## Searching films with (110) faces for a wanted electron affinity

Among 12 films with (110) faces, the one with an electron affinity of 0.672 eV is to be found, to within 0.100 eV. The candidates are calculated one at a time in GPAW 26.7.0 with HSE06@PBE. The crystal structures used here had been relaxed beforehand with a different method, PBE.

The table below gives the band gap for each candidate, as obtained in earlier calculations.

\begin{tabular}{lrrr}
\hline
candidate & crystal structure & film & band gap (eV) \\
\hline
BaSrO2(110) & P4/mmm & 13.6 Å & 3.27 \\
CdTe(110) & – & 12 Å, Te at the surface & 1.87 \\
CsKF2(110) & P4/mmm & 11.7 Å & 6.28 \\
Na2BrF(110) & P4/mmm & 8.4 Å & 6.04 \\
NaC(110) & I4\_1/acd & 4.8 Å & 4.78 \\
HgTe(110) & – & 7 Å, Te at the surface & 1.30 \\
In2AsP(110) & – & 8 Å, As at the surface & 1.64 \\
AgGaS2(110) & I-42d & 4.1 Å & 3.52 \\
Cs2SnI4Br2(110) & Imm2 & 6.9 Å & 1.69 \\
GeSe2(110) & I-42d & 8.6 Å & 2.42 \\
Ba3ZnP2S(110) & P4/mmm & 16.5 Å & 1.04 \\
InSb(110) & – & 12 Å, Sb at the surface & 0.90 \\
\hline
\end{tabular}

The choice of candidates can be guided by earlier results for films with (110) faces. In those, the electron affinity was mostly smaller when the band gap was larger. The calculation is first made for Ba3ZnP2S(110), giving 2.773 eV. The result lies above the target. For this reason AgGaS2(110) is taken next, as its band gap is larger (3.52 eV). A value of 3.630 eV is obtained. For AgGaS2(110), the result moved away from the target rather than towards it. It can be seen that band gap is not the only thing that matters. The search is therefore carried on. A larger band gap should bring the value down, so CsKF2(110) is chosen, with 6.28 eV. Its result is 0.660 eV. The crystal that was sought has thus been found.